From a set of 13 crystals of space group P-3m1, a crystal with a Fermi velocity of 10.519 ×10⁵ m/s, within 0.200 ×10⁵ m/s, is to be found. For this, r2SCAN calculations in VASP are carried out on one candidate after another. Prior to these calculations, the structures had been relaxed with PBE.

The following table lists the candidates with their previously known mean atomic mass.

| candidate | mean atomic mass (u) |
|---|---|
| NbMoN2 | 54.2 |
| NbMnP2 | 52.4 |
| MnFeTe2 | 91.5 |
| WMoN2 | 77.0 |
| VMnP2 | 42.0 |
| TiMnP2 | 41.2 |
| AgAuSn2 | 135.6 |
| MnCrAs2 | 64.2 |
| HfWN2 | 97.6 |
| VMoN2 | 43.7 |
| AgPtSn2 | 135.1 |
| HfTiN2 | 63.6 |
| MnCrSb2 | 87.6 |

Earlier results for crystals of space group P-3m1 show that those with a higher mean atomic mass mostly have a higher Fermi velocity. This guides the choice of candidates.

1. For MnFeTe2, the first candidate, the result is 4.094 ×10⁵ m/s.
2. As the value is too low, a candidate with a higher mean atomic mass is selected, namely AgAuSn2, with 135.6 u. Its result is 10.588 ×10⁵ m/s.

With this result inside the tolerance, the search identifies this crystal as the one sought.